# Searching films with (001) faces that contain oxygen for a target band gap

We are looking among 11 films with (001) faces that contain oxygen for one with a band gap of 4.5 eV, give or take 0.2 eV. Candidates are calculated one by one with r2SCAN+rVV10 in the unnamed plane-wave code. Earlier calculations give the following mean nearest-neighbour distance for each candidate.

```
candidate,crystal structure,film,mean nearest-neighbour distance (Å)
MoPbO4(001),I4_1/a,6.2 Å,1.8857
ZnGeO3(001),Pnma,10.0 Å,1.8953
ZnMoO4(001),P2/c,4.9 Å,1.7876
BeO(001),P4_2/mnm,12.1 Å,1.5855
NbNiO4(001),P2/c,9.9 Å,1.8579
MgO(001),rock salt,12.6 Å,2.0932
CdO(001),rock salt,14.1 Å,2.3398
TiO2(001),I4_1/amd,12.0 Å,1.9292
TaInO4(001),P2/c,10.3 Å,1.9346
SbO2(001),C2/c,9.2 Å,1.9553
Sr2FeO3(001),Immm,12.4 Å,2.1576
```

Among films with (001) faces that contain oxygen, those with a larger mean nearest-neighbour distance mostly have a smaller band gap, judging by earlier results. That shapes which candidate we try.

Starting with NbNiO4(001), we get a band gap of 0.6 eV.

That is too low, so we move to a crystal with a smaller mean nearest-neighbour distance: BeO(001), at 1.5855 Å. It gives 6.1 eV.

Too high. Next is ZnMoO4(001), whose mean nearest-neighbour distance is larger at 1.7876 Å, and it gives 3.7 eV.

That wraps up the search. Going by the results so far and the rule we used to guide it, the crystal we want should have a mean nearest-neighbour distance between 1.5855 Å and 1.7876 Å, but none of the untried candidates falls in that range. The closest result was ZnMoO4(001)'s, at 3.7 eV.